**Finding the biaxial strain in the (110) plane that gives InAgS2 (I-42d) a chosen mean nearest-neighbour distance**

For InAgS2 (I-42d) I look for the biaxial strain in the (110) plane at which the mean nearest-neighbour distance comes to 2.4976 Å, within 0.0010 Å, using SevenNet-l3i5 calculations in SevenNet 0.13.0. My calculations are limited to the following settings: -3, -2, -1 and 0 %.

I begin at 0 %, which gives 2.5250 Å.

The value so far is too high. Since stretching a crystal usually moves its atoms apart, I move to -2 %, which gives 2.5060 Å.

Drawing a straight line through the last two results, I expect the target near -2.9 %. I take the closest available setting, -3 %, and get 2.4979 Å.

The result lies within the tolerance of the target, so I am done after three runs.